Calculations with GPAW, using PBE, are performed candidate by candidate in order to find which of 14 crystals that contain barium has a band gap of 2.2 eV, within 0.2 eV. Before these calculations, the structures were relaxed using PBEsol. Each candidate's mean atomic mass is known from the outset and appears in the table that follows.

| candidate | structure | mean atomic mass (u) |
|---|---|---|
| Ba2ZrTiTe6 | P-3m1 | 117.9 |
| BaPbO2 | Pma2 | 94.1 |
| BaCaTiO4 | I4mm | 41.3 |
| BaGeP2O8 | C2/m | 33.3 |
| Ba2ZrTiSe6 | P-3m1 | 88.8 |
| Ba2ZrO4 | I4/mmm | 61.4 |
| Ba3HfSn2O9 | Cmmm | 64.8 |
| BaHfPCl | R3m | 95.6 |
| BaBiBrO2 | I4mm | 91.6 |
| Ba2SrZrTi2O9 | P-3m1 | 46.2 |
| BaBrF | P4/nmm | 78.7 |
| Ba2TiO4 | I4/mmm | 55.2 |
| Ba2ZrTiS6 | P-3m1 | 60.6 |
| BaSc2ZrO6 | I-42m | 41.4 |

In earlier results for crystals that contain barium, the mean atomic masses and band gaps have mostly moved in opposite directions, a higher mean atomic mass usually meaning a smaller band gap. The selection follows this pattern.

We begin with Ba2ZrTiSe6, which gives 0.0 eV. As the result falls short of the target, the next candidate should have a lower mean atomic mass. Ba2TiO4, with 55.2 u, yields 1.8 eV. Joining the last two results by a straight line suggests a mean atomic mass near 47.7 u. Among those left, Ba2SrZrTi2O9 (46.2 u) is the nearest and gives 2.2 eV. This crystal therefore meets the requirement, and the search is complete.